To see where the lattice parameter a of CeO2 (fluorite) comes to 5.506 Å within 0.002 Å, I varied the share of O replaced by N and calculated each case with PET-OMat-S in UPET 0.3.1. Runs are possible only at 0, 6.25, 12.5 and 25 %.

Starting at 12.5 %, I got a value of 5.485 Å. The result fell short of the target. I needed a second point to find the direction, so I tried 0 %. That gave 5.463 Å. A straight line through the last two runs reaches the target at about 24.4 %. The nearest setting I could use was 25 %, and it gave 5.505 Å. That falls within the tolerance, so I did not need further runs. It took three runs in all.